ScAg2 (I4/mmm): matching a target density of states near the Fermi level by adjusting the thickness of a film with (100) faces

This search asks which thickness of a film with (100) faces gives ScAg2 (I4/mmm) a density of states near the Fermi level of 0.81 states/eV per atom, within 0.02 states/eV per atom. The calculations are done with PBEsol in FLEUR. Structural relaxation was done in a separate step with PBE, ahead of these calculations. Runs can be done at 3.6, 5.4, 7.1 and 8.9 Å, but not at any setting in between or beyond.

We start at 3.6 Å and get 1.12 states/eV per atom. The value from the first run, taken at one end of the settings, is too high. Settings on one side are all that is left to try. Next comes 7.1 Å, giving 0.80 states/eV per atom. That falls close enough to 0.81 states/eV per atom, and the search is done.